# Search for the biaxial strain in the (001) plane that gives ZrTi3V2N6 (Pmm2) the wanted in-plane stress

The aim is to find the biaxial strain in the (001) plane at which ZrTi3V2N6 (Pmm2) has an in-plane stress of -4.17 GPa (within 0.90 GPa), using PBEsol calculations carried out with VASP 6.6.1. Only the settings -1.6, -0.8, +0.8 and +1.6 % were accessible in the calculations.

The first run, at -1.6 %, gives -9.69 GPa. So far the result is too low, and more stretching needs more tensile stress. The search therefore moves to +0.8 %, where the value is 4.57 GPa. Joining the last two runs by a straight line gives an estimate of about -0.67 %, and the closest setting that can be used, -0.8 %, gives -4.73 GPa. With this value inside the tolerance, the search is complete.